### Screening crystals that contain selenium for a chosen minimum direct gap

The target is a minimum direct gap of 1.3 eV, within 0.1 eV, among 12 crystals that contain selenium. Each candidate is calculated separately with PBE in Quantum ESPRESSO 7.5. Each candidate comes with a known mean atomic mass, listed below.

| candidate | structure | mean atomic mass (u) |
|---|---|---|
| Sb2Te2Se | Cm | 116 |
| K8SeS3 | Pm-3m | 41 |
| NaLiTa2Se6 | R3 | 87 |
| CuSbSe2 | Pnma | 86 |
| GeSnSe4 | I-4 | 85 |
| CaMgTeSe | R3m | 68 |
| Sn2Pb3Te3Se2 | I4mm | 140 |
| TaTl3Se4 | I-43m | 139 |
| Mg2Hg3SeS4 | R3m | 86 |
| CdHSeCl | P6_3mc | 57 |
| NaInSe2 | R-3m | 74 |
| Zn5Pb2SeS6 | R3m | 72 |

For crystals that contain selenium, earlier results link a higher mean atomic mass to lower values of minimum direct gap in most cases, which guides the choice of candidate. Calculated first, CuSbSe2 gives 0.6 eV. Too low. Moving to a lower mean atomic mass, the next candidate is CdHSeCl (57 u), which yields 1.7 eV. Linear estimate from the last two results: a mean atomic mass of about 68 u. Next is CaMgTeSe, nearest at 68 u, giving 1.9 eV. Moving to CaMgTeSe took the result away from the target, so the mean atomic mass is only a rough guide. The search goes on. Since the value is above the target, we turn to GeSnSe4, with a higher mean atomic mass of 85 u. It returns 1.4 eV. The search therefore ends here with the crystal sought.